For NaBiO2 (C2/c), the strain along [001] under uniaxial stress is varied until the band gap reaches 1.170 eV, within 0.005 eV. Each value comes from PBE in Quantum ESPRESSO 7.5. Runs are only possible at the settings -1.5, -0.75, 0, +0.75 and +1.5 %.

At -1.5 %, the calculation gives 1.247 eV. 0 % is tried next and gives 1.194 eV. It was the only direction left, because the first run used an extreme setting and its value was too high.

A straight line through the two latest runs hits the target near +0.68 %, so the next run is at +0.75 %. It gives 1.168 eV. The result lies within the tolerance, and the search ends after three runs.

Below is the full list of runs described above, in chronological order.

| strain (%) | band gap (eV) |
|---|---|
| -1.5 | 1.247 |
| 0 | 1.194 |
| 0.75 | 1.168 |